To find the biaxial strain in the (111) plane at which PbSe (rock salt) has a maximum zone-centre phonon frequency without LO shift of 58.03 cm⁻¹ (within 0.60 cm⁻¹), I did a series of PBEsol runs with GPAW. The set-up only allows runs at -1.5, -1, -0.5 and 0 %, so I can't check any intermediate values.

At -1 %, the starting point, the result was 56.55 cm⁻¹.

Since the result is below the target and one run says nothing about the direction, I ran a second calculation at -1.5 %, which came to 59.56 cm⁻¹.

So the search ends without a match. The target, 58.03 cm⁻¹, falls between the results for the neighbouring settings -1.5 % and -1 %, and neither is within the tolerance. The closest result is 56.55 cm⁻¹, for -1 %. On a straight line between the two, the target would be met at about -1.25 %.